Out of 13 crystals that contain sulfur, which one comes to a shear modulus of 23.1 GPa, within 1.0 GPa? We check the candidates one after another with SevenNet-0 in SevenNet.

We can start from earlier results, which give the following values of formation energy for the candidates.

| candidate | structure | formation energy (eV/atom) |
|---|---|---|
| MgCd4HgSe3S3 | Cm | -0.6599 |
| La4SeSO4 | P2/m | -3.1729 |
| Na3Li4AgS4 | P-43m | -1.0247 |
| Ca6Ge2SO | Fm-3m | -1.2854 |
| Li3AlGa2SO5 | P1 | -1.9486 |
| Na3Y3Se2S4 | P-1 | -1.8099 |
| Rb4Ni3Pd3S8 | C2 | -0.7481 |
| CdPbSeS | R3m | -0.5237 |
| CdHgS2 | P3m1 | -0.3803 |
| Na2YS2F | Cmmm | -1.9663 |
| Ca3ZnS4 | Pm-3m | -1.6757 |
| NaBiSeS | Pmn2_1 | -0.6155 |
| Pb2SeS | P-3m1 | -0.5570 |

Previous results give us a rule of thumb for crystals that contain sulfur. When their formation energy is higher, their shear modulus is mostly lower, and this guides the choice.

We start with Ca3ZnS4, which comes out at 31.8 GPa. That is too high, so the next pick has a higher formation energy: Na3Li4AgS4, at -1.0247 eV/atom. It gives 12.0 GPa. Drawing a straight line through the last two points suggests a formation energy of roughly -1.3897 eV/atom. The nearest remaining candidate is Ca6Ge2SO (-1.2854 eV/atom), which gives 23.5 GPa. So this is the crystal we set out to find, and it took three runs to get there.